We want to find the biaxial strain in the (0001) plane at which NbW2CN2 (P-6m2) has a volume per atom of 10.20 Å³, within 0.03 Å³. The runs are done with PBEsol, using GPAW 26.7.0. The calculations are limited to a fixed set of settings, namely -2.4, -1.6, -0.8 and 0 %, and no values in between are available.

Starting at 0 %, we find 10.28 Å³.

The value so far is too high. Since stretching a crystal usually gives it more volume, the next setting should lie on the side this indicates, and so we take -1.6 %, which gives 10.03 Å³.

A straight line through the last two runs reaches the target at about -0.51 %. The nearest available setting is -0.8 %, and it gives 10.15 Å³.

No available setting meets the tolerance. The target of 10.20 Å³ lies between the results for the neighbouring settings -0.8 % and 0 %, yet both miss it by too much. The nearest is -0.8 %, with 10.15 Å³, and linear interpolation places the target at roughly -0.49 %.